The question is which strain along [010] under uniaxial stress brings the mean nearest-neighbour distance of AlGaInP3 (Cm) to 2.3944 Å, within 0.0007 Å. Calculations with PBE in VASP 6.6.1 answer it. Runs are possible only at -4.5, -3, -1.5 and 0 %.

Starting at -3 % yields 2.4028 Å. So far the result is too high. Since stretching a crystal usually moves its atoms apart, the next setting is -4.5 %. It gave 2.3946 Å. The result lies within the tolerance. No further runs are needed.